# Adjusting the biaxial strain in the (0001) plane until MgZnAl3GaO8 (R3m) has the wanted band gap

At what biaxial strain in the (0001) plane does MgZnAl3GaO8 (R3m) reach a band gap of 3.908 eV, to within 0.010 eV? I run PBEsol calculations in VASP 6.6.1 to answer that. Keep in mind that the setup allows -1.6, -0.8, 0, +0.8 and +1.6 % and nothing else.

At +1.6 %, the first run comes out at 3.678 eV. A value below the target came from the very first run, which used an extreme setting. Only the settings on the opposite side are left, and +0.8 % is tried next, giving 3.807 eV. A straight line through the last two results points to about +0.17 %. I run 0 %, the closest setting available, and it gives 3.890 eV. The step helps but falls short, so -0.8 % is next. It gives 3.938 eV. Although 3.908 eV falls between the results for the neighbouring settings -0.8 % and 0 %, neither of them comes within the tolerance, so the search ends without a match. Of the two, 0 % comes closest with 3.890 eV, and interpolating linearly between them puts the target near -0.30 %.